For Co2Ag (CdI2 type), we look for the share of Co replaced by Au that gives a lattice parameter c of 6.523 Å, accepting a deviation of 0.010 Å. The runs are done with UPET at the PET-OMat-S level. The runs can only be carried out at the following settings: 0, 5.56, 12.5 and 25 %.

We begin with 25 %, which yields 6.712 Å. Because the opening run was made at an extreme setting and already gave a value that is too high, the search can only move in one direction. We continue with 12.5 %, which yields 6.619 Å. The direction was right, but the step was too short. The next run is at 5.56 %, further on. It gives 6.570 Å. Right direction, not far enough. A run at 0 % gives 6.519 Å. The target is reached within the tolerance after four runs, and the search is complete. For reference, interpolation between the runs gives about 0.44 % for exactly 6.523 Å.